The aim is to find, among 12 tin-doped crystals that contain silver, one whose change in volume per atom comes to 1.14 %, within 0.10 %. I ran MACE-MPA-0 in MACE for one candidate at a time.

Each candidate's distance to the site's neighbours is known from earlier calculations and is given in the following table.

```
candidate    crystal structure                      defect  mean distance to neighbours (Å)
Ag                         fcc  Sn-doped, cell of 27 atoms                           2.9822
InAgSe2                   R-3m  Sn-doped, cell of 28 atoms                           2.8378
AlAgTe2                  I-42d  Sn-doped, cell of 32 atoms                           2.7290
ZnAg2GeSe4                 I-4  Sn-doped, cell of 40 atoms                           2.5901
Cs2AlAgCl6               Fm-3m  Sn-doped, cell of 40 atoms                           2.7577
Ga2AgAsSe2               I-4m2  Sn-doped, cell of 30 atoms                           2.6514
LaAl3Ag                   I4mm  Sn-doped, cell of 45 atoms                           2.7994
AlAgO2                P6_3/mmc  Sn-doped, cell of 32 atoms                           2.0721
Al5NiCu2Ag2                 Cm  Sn-doped, cell of 30 atoms                           2.7480
AlAgSe2                  I-42d  Sn-doped, cell of 32 atoms                           2.7163
AlGaAg2O4                P-3m1  Sn-doped, cell of 32 atoms                           2.0769
InAgAu3                   P3m1  Sn-doped, cell of 30 atoms                           3.1195
```

Among tin-doped crystals that contain silver, the earlier calculations mostly pair a larger distance to the site's neighbours with a smaller change in volume per atom. I applied this rule only to tin-doped crystals that contain silver when choosing the next candidate. First I calculated Sn-doped Cs2AlAgCl6 and got 5.74 %. Too high. I picked Sn-doped InAgAu3 next, with a larger distance to the site's neighbours of 3.1195 Å, and obtained 0.16 %. A straight line through the last two results puts the target at a distance to the site's neighbours of about 3.0560 Å. Of the candidates left, Sn-doped Ag comes nearest with 2.9822 Å, and it gave 1.07 %. The value is close enough to 1.14 %, so this crystal is the one I wanted, found after three runs.